The aim is to find, among 10 crystals that contain silicon, a crystal whose minimum direct gap is 2.775 eV to within 0.100 eV. The minimum direct gap was computed with PBEsol in VASP, one candidate at a time. The following table lists the mean nearest-neighbour distance of each candidate, taken from earlier calculations.

<table>
<tr><th>candidate</th><th>structure</th><th>mean nearest-neighbour distance (Å)</th></tr>
<tr><td>Hf2SiGeO8</td><td>Pm</td><td>1.900</td></tr>
<tr><td>Li2CdSiO4</td><td>C2/m</td><td>1.902</td></tr>
<tr><td>CdSiP2</td><td>I-42d</td><td>2.326</td></tr>
<tr><td>Ba3TaGa3Si2O14</td><td>P321</td><td>1.862</td></tr>
<tr><td>In2SiSnO7</td><td>Cm</td><td>1.835</td></tr>
<tr><td>HfSi5N8</td><td>I-4</td><td>1.758</td></tr>
<tr><td>Si2SnPbO8</td><td>Pm</td><td>1.877</td></tr>
<tr><td>Hf2SiGeO8</td><td>Cmmm</td><td>1.871</td></tr>
<tr><td>SiGe2</td><td>I4_1/amd</td><td>2.402</td></tr>
<tr><td>ZrTiSi2O8</td><td>Pm</td><td>1.694</td></tr>
</table>

Earlier results for crystals that contain silicon show that those with a larger mean nearest-neighbour distance mostly have a smaller minimum direct gap. We use this to guide the choice of candidates.

We started with SiGe2, which gives 0.462 eV. Since the result is too low, we moved to a smaller mean nearest-neighbour distance and calculated Li2CdSiO4 (1.902 Å), obtaining 2.708 eV. This crystal satisfies the target of 2.775 eV, which ends the search.